Using BLYP in VASP, we search for the biaxial strain in the (0001) plane at which the volume per atom of MgCN2 (R-3m) equals 11.175 Å³ to within 0.040 Å³. The calculations, however, can be carried out only at -1.2, 0, +1.2 and +2.4 %, so any answer has to come from among these settings.

We begin at 0 %, where the calculation yields 11.395 Å³.

So far the result is too high. Physics tells us that stretching a crystal usually gives it more volume, and following that hint we move to -1.2 %, where the value comes out at 11.160 Å³. That falls within the tolerance, so no further runs are needed, and the search is complete after two runs.